## Searching films that contain tellurium for a given ionisation energy

Among 8 films that contain tellurium we look for a crystal whose ionisation energy is 4.94 eV to within 0.03 eV. Each candidate is calculated separately with PBE, using GPAW 26.7.0. Before these calculations, the structures had been relaxed with a different method, PBEsol.

Earlier calculations have already determined the band gap of each candidate. These values are listed here.

```
candidate	crystal structure	film	band gap (eV)
IrSbTe(100)	Pca2_1	16.0 Å	0.25
InTe(110)	C2/m	8.3 Å	0.43
MnHgTe2(11-20)	R3m	4.5 Å	0.28
NaInTe2(101)	I4/mcm	8.1 Å	1.11
Zn2TeS(11-20)	R3m	8.1 Å	1.99
Mg4TeSeS2(11-20)	P3m1	10.5 Å	2.29
Zn2CdTe3(100)	I-4m2	11.0 Å	1.54
Zn2TeSe(11-20)	P3m1	4.1 Å	2.74
```

Earlier results for films that contain tellurium show that those with a larger band gap mostly have a higher ionisation energy. This guides the choice of candidates.

The calculation for MnHgTe2(11-20), the first candidate, gives an ionisation energy of 4.36 eV. This is too low, so a crystal with a larger band gap is taken next: Zn2CdTe3(100), with 1.54 eV. It gives 5.12 eV. Linear estimate from the last two results: the target should lie at a band gap near 1.24 eV. The closest remaining candidate is NaInTe2(101), with 1.11 eV. Its result is 4.93 eV. This matches the target of 4.94 eV within the tolerance. The crystal sought has been found.